Using the biaxial strain in the (100) plane to bring the volume per atom of Nb3AsP2 (C2) to a wanted value

The task in this exercise is to find the biaxial strain in the (100) plane that brings the volume per atom of Nb3AsP2 (C2) to 16.502 Å³, to within 0.030 Å³, using PBEsol as implemented in the unnamed plane-wave code. Calculations are available only at the following settings: 0, +0.8, +1.6 and +2.4 %.

To start, we try +0.8 %, which gives 16.252 Å³. So far the result is too low. We know that stretching a crystal usually gives it more volume. Following that, the next run uses +1.6 % and yields 16.427 Å³. The last step helped but did not go far enough. At +2.4 % the result is 16.601 Å³. Since +1.6 % and +2.4 % are neighbours and their results straddle 16.502 Å³ without either falling within the tolerance, no available setting fits. The best we can do is +1.6 %, at 16.427 Å³. Drawing a straight line between the two results, the target is reached at about +1.94 %.